At which biaxial strain in the (001) plane does Y2ScInN4 (P2/m) have a band gap of 1.174 eV? A deviation of up to 0.005 eV is accepted. The search uses r2SCAN calculations run in VASP 6.6.1. Each crystal structure was first relaxed with PBEsol. The present values were calculated afterwards. Runs are possible only at the following settings: -2.4, -1.6, -0.8 and 0 %.

The first setting is -1.6 %. It yields 1.136 eV. The result lies below the target. The direction of change is not yet known. A second run follows at 0 %. It gives 1.199 eV.

A linear estimate from the last two runs gives about -0.63 %. The closest setting available is -0.8 %. The run there gives 1.174 eV. This matches the target of 1.174 eV closely enough. The search ends.